It is asked at which biaxial strain in the (110) plane the in-plane stress of HfC (rock salt) reaches −5.4 GPa, within 0.5 GPa. The question is answered by calculations with PET-MAD-S 1.6 in UPET. The settings open to calculation are restricted to -1, -0.5, +0.5 and +1 %.

The search is begun at +0.5 %, where 2.4 GPa is obtained. Because the current result is too high and more stretching needs more tensile stress, the search proceeds to −1 %. The value found there is −5.2 GPa. Since this falls within the tolerance, the search is complete, two runs having been made.